## Crystals that contain aluminium: search for a prescribed bulk modulus

From a set of 12 crystals that contain aluminium, a crystal with a bulk modulus of 79.0 GPa is sought, with a tolerance of 6.0 GPa. The bulk modulus is computed for one candidate at a time using PBEsol in the unnamed plane-wave code. For all candidates, the volume per atom has already been calculated. The values are collected below.

```
candidate  structure  volume per atom (Å³)
AlCuIrRu        P3m1                13.365
Ti5Al4Cu      P4/mmm                15.351
Al6PN5          P3m1                11.748
GaAlSb2       Pmn2_1                28.831
AlCu2         I4/mmm                12.230
Al6Cu3Ir        P3m1                14.851
LaYAl2O6       P-3m1                12.501
AlGa3InP5        R3m                21.190
TaAlFe2      Heusler                12.484
Al2S3           R-3c                17.082
Zr2HfAlN4      I-4m2                11.052
Al14NiPt        Cmmm                15.220
```

In earlier results for crystals that contain aluminium, those with a larger volume per atom have mostly shown a lower bulk modulus. The search makes use of this relation when selecting candidates.

The search begins with AlCu2. Its bulk modulus is calculated to be 146.2 GPa. The target has been exceeded, which calls for a larger volume per atom. The next candidate is Al2S3, with 17.082 Å³, and the result is 102.8 GPa. Fitting a straight line to the last two points gives a volume per atom of roughly 19.743 Å³ for the target. Among the candidates left, AlGa3InP5, with 21.190 Å³, is closest. Its result is 80.5 GPa. This crystal meets the criterion, and no further candidates need to be examined.